### Setting the Drude plasma energy of ZrRu (CsCl type) by pressure

Using Quantum ESPRESSO at the PBE level, we searched for the pressure giving ZrRu (CsCl type) a Drude plasma energy of 4.83 eV, within 0.02 eV. We can carry out calculations at 0, 3, 6 and 12 GPa, and at no other settings.

At 0 GPa the result is 4.69 eV.

The opening run used the end setting and fell short. Only one side of the range is left to try, so the next run uses 3 GPa, giving 4.82 eV. This is close enough to 4.83 eV, and the search ends after two runs.